A search was undertaken among 15 crystals that contain gallium for a band gap of 2.8 eV, within 0.1 eV. Candidates are treated individually, with G0W0@PBEsol in VASP. The geometries were not relaxed in the present calculations. They had been relaxed earlier with PBE.

The search can draw on the mean atomic mass, which is known for each candidate and listed below.

| candidate | mean atomic mass (u) |
|---|---|
| YAlGa2N4 (P2/m) | 38.92 |
| ScAl2GaS6 (R3) | 36.10 |
| AlGaCu2O4 (P-3m1) | 35.97 |
| GaInN2 (P-4m2) | 53.14 |
| Al3GaAs2P2 (Fmm2) | 45.31 |
| YScGaN3 (P3m1) | 40.93 |
| Ga2O3 (R-3c) | 37.49 |
| GaAlN2 (Cm) | 31.18 |
| Ga3BP4 (P-43m) | 42.98 |
| ScGaO3 (R32) | 32.54 |
| ScAlGaBP4 (Pm) | 34.55 |
| Ga2AsP (P-4m2) | 61.34 |
| ScGaCu2O4 (P-3m1) | 38.22 |
| Li2GaInO4 (P-3m1) | 32.80 |
| GaAlN2 (P-6m2) | 31.18 |

Among crystals that contain gallium, earlier results indicate that a higher mean atomic mass mostly goes with a smaller band gap. The selection of candidates is guided accordingly. The first candidate is Ga3BP4, whose band gap comes out as 1.6 eV. Because the result is too low, a candidate with a lower mean atomic mass followed, namely ScAlGaBP4 with 34.55 u. The calculated value is 1.1 eV. The result for ScAlGaBP4 did not follow the rule of thumb and moved away from the target. The mean atomic mass is therefore not the sole determinant, and the search continues. As the value is too low, the search moved to a lower mean atomic mass, taking GaAlN2 (P-6m2) (31.18 u). The outcome was 2.9 eV. The result matches the target of 2.8 eV, so this is the crystal that was looked for.